Calculations with LAK in VASP 6.6.1 are used to find the biaxial strain in the (001) plane at which the density of Pt3Rh (Cu3Au type) comes to 18.108 g/cm³, within 0.020 g/cm³. Calculations can be carried out only at the following settings: -1.2, 0, +1.2 and +2.4 %.

A first run was made at +2.4 %, giving 17.964 g/cm³.

It is known that stretching a crystal usually lowers its density. As the current value is too low, +1.2 % is chosen for the next run, and a value of 18.095 g/cm³ is obtained.

As the target is reached within the tolerance, the search is stopped. Two runs were made in all.